Adjustment of strain along [0001] under uniaxial stress to meet a density specification for HfTiB4 (P6/mmm)

Target: a density of 7.787 g/cm³ for HfTiB4 (P6/mmm), within 0.010 g/cm³. The setting varied is strain along [0001] under uniaxial stress, and the density is calculated with LAK using VASP 6.6.1. Runs are available only at 0, +1.2, +2.4 and +3.6 %.

At +1.2 %, the starting point, the result is 7.917 g/cm³. Current result: too high. It is known that stretching a crystal usually lowers its density. That points to +3.6 %, which gives 7.786 g/cm³. The result meets the target (7.787 g/cm³) within tolerance. Search complete. An exact value of 7.787 g/cm³ would correspond to roughly +3.58 %, interpolated between runs.